Task: among 14 crystals that contain tungsten, locate one whose maximum zone-centre phonon frequency without LO shift lies within 30.0 cm⁻¹ of 342.5 cm⁻¹. Each candidate gets its own HSE06 calculation in the unnamed plane-wave code.

Below, the table gives each candidate with its mean nearest-neighbour distance from earlier calculations.

| candidate | structure | mean nearest-neighbour distance (Å) |
|---|---|---|
| TaWGe | P4/nmm | 2.632 |
| WMoS6 | P4/n | 2.137 |
| WMoSe6 | P4/n | 2.336 |
| InWO4 | Cmmm | 1.972 |
| AlCu2W | P4/mmm | 2.559 |
| V3W | Fm-3m | 2.612 |
| Ta2W3C5 | P-6m2 | 2.197 |
| AlWO4 | Cmmm | 1.895 |
| W2SO5 | P4mm | 1.862 |
| TaW5Mo2 | I4/mmm | 2.744 |
| NbWMo2 | P4/mmm | 2.749 |
| AlWSe4 | C2/m | 2.444 |
| TaAl10W | P312 | 2.756 |
| IrWO4 | Cmmm | 1.957 |

The choice follows a trend from earlier results: in crystals that contain tungsten, the mean nearest-neighbour distance and maximum zone-centre phonon frequency without LO shift mostly move in opposite directions, so a larger mean nearest-neighbour distance points to a lower maximum zone-centre phonon frequency without LO shift. Starting candidate TaWGe. Result: 268.7 cm⁻¹. Since the value is too low, we try AlCu2W, which has a smaller mean nearest-neighbour distance (2.559 Å). Result: 303.3 cm⁻¹. The linear estimate from the last two results points to a mean nearest-neighbour distance near 2.476 Å. The closest remaining candidate is AlWSe4, at 2.444 Å. Result: 340.3 cm⁻¹. This crystal is the one the search looks for, so it stops here.